## Finding the pressure at which TaSiSnC (Pmm2) has the lattice parameter c we want

Take TaSiSnC (Pmm2). We change its pressure until the lattice parameter c is 7.328 Å, within 0.004 Å. The calculations are PBE, done in Quantum ESPRESSO 7.5. There are runs at 0, 2.5, 5, 7.5 and 10 GPa. Those are the only settings we can use.

First try: 0 GPa. That gives 7.346 Å. The value came out too high. What we know is that pressure usually shortens the lattice parameters. So 5 GPa is the sensible next step. It gives 7.312 Å. From a straight line through the last two runs, the target sits at roughly 2.6 GPa. Running at 2.5 GPa, the closest option, gives 7.327 Å. This is close enough to 7.328 Å. We are done, after three runs.

All the runs are collected in the table that follows. The order is the order in which they were made.

| pressure (GPa) | c (Å) |
|---|---|
| 0 | 7.346 |
| 5 | 7.312 |
| 2.5 | 7.327 |